### Share of K replaced by Cs required for a target density in KI (rock salt)

The aim was a density of 3.882 g/cm³ for KI (rock salt), with a tolerance of 0.030 g/cm³, reached by varying the share of K replaced by Cs. All runs were done in UPET at the PET-OMAD-S level. Runs were available for 0, 25, 50, 75 and 100 %, and only for these.

The search began at 50 %, which gave 3.514 g/cm³. A second run was made at 100 %, because the value was too low and one run did not show the direction. This run gave 3.883 g/cm³. With this the target of 3.882 g/cm³ was met within the tolerance, and the search stopped.